### Target in-plane stress for Nb4VN5 (P-6m2): a search over the biaxial strain in the (0001) plane

This section describes how I searched for the biaxial strain in the (0001) plane at which the in-plane stress of Nb4VN5 (P-6m2) equals -17.698 GPa within 2.000 GPa, with calculations at the PBEsol level in VASP. Only -2, -1, +1 and +2 % can be used as settings.

I started at +2 %, which gives 14.077 GPa.

At this point the result was too high. It is known that more stretching needs more tensile stress, so the next run used +1 % and gave 7.316 GPa.

A linear estimate from the last two points gives about -2.7 %, so I chose the nearest available setting, -2 %. This yields -16.378 GPa.

This falls within the tolerance, which ends the search after three runs.